**Candidates from crystals with the wurtzite structure with a target Young's modulus**

The aim is to find, among 10 crystals with the wurtzite structure, one with a Young's modulus of 123.94 GPa, within 3.00 GPa. Candidates are calculated one by one with WC in GPAW 26.7.0.

Previously calculated mean nearest-neighbour distance for each candidate:

<table>
<tr><th>candidate</th><th>mean nearest-neighbour distance (Å)</th></tr>
<tr><td>CdTe</td><td>2.8030</td></tr>
<tr><td>HgTe</td><td>2.8220</td></tr>
<tr><td>GaAs</td><td>2.4606</td></tr>
<tr><td>GaP</td><td>2.3714</td></tr>
<tr><td>BeTe</td><td>2.4281</td></tr>
<tr><td>CdSe</td><td>2.6303</td></tr>
<tr><td>ZnTe</td><td>2.6215</td></tr>
<tr><td>BP</td><td>1.9538</td></tr>
<tr><td>InAs</td><td>2.6306</td></tr>
<tr><td>AlAs</td><td>2.4582</td></tr>
</table>

For crystals with the wurtzite structure, previous results link a larger mean nearest-neighbour distance to a lower Young's modulus in most cases, which informs the next choice.

For CdSe, the first candidate, the Young's modulus comes out as 40.80 GPa.

Too low. The next choice is BeTe, whose mean nearest-neighbour distance is smaller at 2.4281 Å. It yields 98.65 GPa.

From the last two points, a linear estimate points to a mean nearest-neighbour distance of roughly 2.3397 Å. GaP, with 2.3714 Å, is the nearest candidate left. Its result is 125.03 GPa.

It matches the target of 123.94 GPa. Search complete after three runs.